### Width of the top valence band of ZnS (zinc blende) as a function of pressure

Which pressure gives ZnS (zinc blende) a width of the top valence band of 3.26 eV, to within 0.06 eV? Calculations with PBEsol in the unnamed code are used to find out. Consider only -2, -1, 0, 0.9, 2.1, 4.5, 9, 15, 22.5 and 30 GPa, since runs at any other setting are not possible here.

Start with 0 GPa. The result is 2.86 eV. The first value lies below the target. A second run at 4.5 GPa is needed to find the direction, and it yields 3.07 eV. The line through the two most recent results meets the target at roughly 8.57 GPa. Rounded to an available setting, this is 9 GPa, giving 3.24 eV. The tolerance is satisfied, and the search is complete.